Goal: find the strain along [100] under uniaxial stress at which SiO2 (rutile) has a minimum direct gap of 5.181 eV, within 0.005 eV. We use PBE+D3(BJ) calculations in CP2K. Values are available at -1, -0.5, 0, +0.5 and +1 %. Other settings have no entries.

We start at 0 %. This gives 5.202 eV. This is too high. One run does not show which way to go, so a second run is made at +0.5 %. It gives 5.181 eV. This is within the tolerance. The search ends here.